At what biaxial strain in the (0001) plane does the volume per atom of AlBPN (P3m1) come to 11.248 Å³, within a tolerance of 0.030 Å³? Calculations with PBEsol in VASP 6.6.1 are used to find out. Calculations for this entry are available only at -3, -2, -1 and 0 %.

A first calculation at 0 % returns 11.432 Å³.

So far the result is too high. It is known that stretching a crystal usually gives it more volume, so -1 % is the natural next step, and it gives 11.239 Å³. With this the result falls inside the tolerance, so no further runs are needed.